Using mBJ in VASP 6.6.1, I vary the biaxial strain in the (10-10) plane until the band gap of LaYO3 (P3m1) is 4.87 eV to within 0.01 eV. All geometries come from an earlier relaxation with r2SCAN. Runs are possible at 0, +1.5, +3 and +4.5 % and at no other setting.

At 0 % the result is 4.95 eV.

My starting point was already at the end of the range, and the result there was too high. That leaves only one direction to go, so the next run was +1.5 %, which gave 4.91 eV.

Drawing a straight line through the last two points puts the target near +3.0 %. At +3 %, the nearest available, the result is 4.89 eV.

A straight line through the last two runs reaches the target at about +4.5 %. The nearest setting available is +4.5 %, which gives 4.86 eV.

Close enough to 4.87 eV. Search done.